The goal is the biaxial strain in the (001) plane that brings the mean nearest-neighbour distance of Nb3Si (I-4) to 2.595 Å, within 0.001 Å. We calculate with SevenNet-0 in SevenNet 0.13.0. For this question, the data set offers runs at -2.25, -1.5, -0.75 and 0 % and nowhere else.

We start at 0 % and obtain 2.605 Å. The current value is too high, and stretching a crystal usually moves its atoms apart. The search therefore continues with -0.75 %, where it finds 2.595 Å. This value falls within the tolerance of the target, so the search ends here after two runs.